I have 13 crystals that contain indium to choose from, and I want one with a band gap of 1.22 eV within 0.05 eV. I compute the band gap for one candidate at a time, with MS2 in GPAW 26.7.0. I did not relax the structures in this step. They come from an earlier relaxation with PBEsol.

Here is the mean atomic mass of every candidate, known in advance.

```
candidate   structure  mean atomic mass (u)
In3SbAsP         P3m1                 95.35
In3Au           Fm-3m                135.36
InCuO2       P6_3/mmc                 52.59
In3IBr2         P-6m2                105.19
AlGa2InSb4       P3m1                 96.04
CsKInAgCl6      F-43m                 60.74
GaIn2SbAs2       P3m1                 95.16
InCl             Cmcm                 75.13
Y4ScInN6        P-6m2                 49.95
MgZrInRu         P4mm                 82.85
GaInSb2          P3m1                107.02
Al3InO6            R3                 29.18
AlIn3N4         P-43m                 53.43
```

Earlier results for crystals that contain indium indicate that the band gap tends to be smaller when the mean atomic mass is higher, so I chose candidates with this in mind. Starting with AlGa2InSb4, I get 0.00 eV for the band gap. The value is below the target. I therefore chose CsKInAgCl6, with its lower mean atomic mass of 60.74 u, and got 1.21 eV. This is the crystal I was looking for, so the search ends after two runs.